### Screening crystals that contain zirconium for a target maximum zone-centre phonon frequency without LO shift

We look among 13 crystals that contain zirconium for one with a maximum zone-centre phonon frequency without LO shift of 786.32 cm⁻¹, within 20.00 cm⁻¹. The candidates are calculated one after the other with PBE, using VASP.

Each candidate's volume per atom, known from earlier work of this kind, is given in the table that follows.

<table>
<tr><th>candidate</th><th>structure</th><th>volume per atom (Å³)</th></tr>
<tr><td>ZrMoSi2</td><td>R-3m</td><td>17.5</td></tr>
<tr><td>BaZr2SnO6</td><td>Amm2</td><td>15.1</td></tr>
<tr><td>Zr2SiPb</td><td>Pmn2_1</td><td>21.5</td></tr>
<tr><td>ZrCdSbN</td><td>P3m1</td><td>25.2</td></tr>
<tr><td>YbZrSi2</td><td>Amm2</td><td>19.9</td></tr>
<tr><td>Zr2TiSiO8</td><td>Cmm2</td><td>11.1</td></tr>
<tr><td>BaCaZr2O6</td><td>P4/mmm</td><td>14.7</td></tr>
<tr><td>SrZrO3</td><td>R3m</td><td>14.6</td></tr>
<tr><td>ZrCoBi</td><td>half-Heusler</td><td>20.1</td></tr>
<tr><td>ZrSnPb2O6</td><td>P4mm</td><td>14.6</td></tr>
<tr><td>ZrGa3</td><td>I4/mmm</td><td>17.6</td></tr>
<tr><td>Ca2ZrTiO6</td><td>P4/mmm</td><td>13.0</td></tr>
<tr><td>ZrGe2Sn</td><td>P-4m2</td><td>30.0</td></tr>
</table>

Earlier results for crystals that contain zirconium show that those with a larger volume per atom mostly have a lower maximum zone-centre phonon frequency without LO shift. This guides the choice of the next candidate.

We start with Zr2SiPb. Its maximum zone-centre phonon frequency without LO shift is 323.38 cm⁻¹. As the result lies below the target, the next choice is Zr2TiSiO8, with a smaller volume per atom of 11.1 Å³. It gives 789.38 cm⁻¹. This is the crystal that was sought, so the search stops after two runs.